Finding the share of Si replaced by Sn at which SiGe (wurtzite) reaches a target density

To find the share of Si replaced by Sn at which the density of SiGe (wurtzite) is 5.10 g/cm³, within 0.08 g/cm³, I ran a series of calculations with PET-MAD-S 1.6 in UPET 0.3.1. I should add that I can only run the calculations at 0, 33.3, 66.7, 83.3 and 100 % and at nothing in between.

The first setting was 100 %, with a result of 5.47 g/cm³. Because the run at the end of the range already gave too high a value, the remaining candidates all lay on one side of it. Of those, 66.7 % was next, and it gave 5.13 g/cm³. Since this lies within the tolerance, the search was complete after two runs.